The goal is a shortest interatomic distance of 2.708 Å, within 0.003 Å, for Ir (fcc), and the setting we vary is the isotropic strain. All runs use PBE in the unnamed plane-wave code. The settings open to us are -1.3, -1.01, 0 and +3.48 %, and no runs are possible in between.

Starting from -1.3 %, the result is 2.702 Å.
Our current value is too low. Physics points the way here: stretching the lattice lengthens the bonds. Following that, we moved to -1.01 % and obtained 2.710 Å.
This meets the tolerance, and the search is finished.
An interpolation between the runs places the exact value of 2.708 Å at about -1.082 %.